We look for the share of N replaced by C at which Zr3HfN4 (I4/mmm) has a density of states near the Fermi level of 0.26 states/eV per atom, within 0.01 states/eV per atom. All runs use PBE in Quantum ESPRESSO. Runs are possible only at 0, 37.5, 50, 75 and 100 %.

The first result, at 100 %, is 0.16 states/eV per atom.

Result of the first run: too low, at the end of the range of settings. The search therefore continues on the one remaining side, with 50 %, which gives 0.24 states/eV per atom.

A straight line through the last two results meets the target at about 37 %, so we run at the nearest available setting, 37.5 %, and get 0.26 states/eV per atom.

This is close enough to the target, and the search ends after three runs.